Our task is to find, among 13 crystals that contain gold, a crystal whose mean nearest-neighbour distance is 2.4730 Å, within 0.0300 Å. We use rev-vdW-DF2 in Quantum ESPRESSO and calculate one candidate after another. We already have the mean atomic mass for all candidates, as listed here:

```
candidate,mean atomic mass (u)
AuGe2SbTe5 (P3m1),122.4
AuPb2SbTe5 (P3m1),152.3
Au3AsSeS2 (Cm),115.6
AuCl3 (P2_1/c),75.8
AuBr (P4_2/ncm),138.4
AuPd (P4/mmm),151.7
AuAsF4 (Cmmm),58.0
AuBiF4 (Cmmm),80.3
AuBiNF (P3m1),109.7
InAuSi (I4mm),113.3
AuS2 (Fmmm),87.0
InAuBrCl (Amm2),106.8
Ga3AuAs2Se2 (P-4m2),89.2
```

For crystals that contain gold, a higher mean atomic mass mostly goes with a larger mean nearest-neighbour distance, as earlier results show. That helps us decide which candidate to try. We begin with AuAsF4, and the result is 2.1240 Å. The value is below the target. We move to a higher mean atomic mass and pick Ga3AuAs2Se2, with 89.2 u, which gives 2.4904 Å. This crystal matches the target of 2.4730 Å, so we are done after two runs.